### Finding the biaxial strain in the (110) plane that gives BaSrMo2O6 (P4/mmm) a chosen volume per atom

At which biaxial strain in the (110) plane does the volume per atom of BaSrMo2O6 (P4/mmm) reach 12.49 Å³, within 0.02 Å³? Calculations with PBEsol in SIESTA answer this. The choice is limited to -1, 0, +1 and +2 %, since runs are possible only there.

A first run at 0 % yields 12.65 Å³.

The value so far is too high. Since stretching a crystal usually gives it more volume, the next setting is −1 %, which gives 12.50 Å³.

This is within the tolerance, so the search ends after two runs.